The search concerns Ba2ZrHfO6 (P4/mmm) and asks which pressure brings its lattice parameter a to 4.1573 Å, within 0.0020 Å. The answer is obtained from PBEsol calculations in VASP. Calculations are available only at 0, 1.5, 3, 4.5 and 6 GPa.

Initially, a run is made at 0 GPa. It returns 4.1639 Å. So far the result is too high. It is known that pressure usually shortens the lattice parameters. The search therefore moves to 3 GPa, and the result there is 4.1402 Å. A linear estimate from the last two runs places the target at about 0.8 GPa. The run is made at 1.5 GPa, the nearest available setting, and gives 4.1519 Å. Between the neighbouring settings 0 GPa and 1.5 GPa the result passes through 4.1573 Å, but neither setting gives a value within the tolerance. The closest result, 4.1519 Å, belongs to 1.5 GPa. A linear estimate places the target at about 0.8 GPa.

A complete list of the runs, in the order in which they were made, is given in the table below.

| pressure (GPa) | a (Å) |
|---|---|
| 0 | 4.1639 |
| 3 | 4.1402 |
| 1.5 | 4.1519 |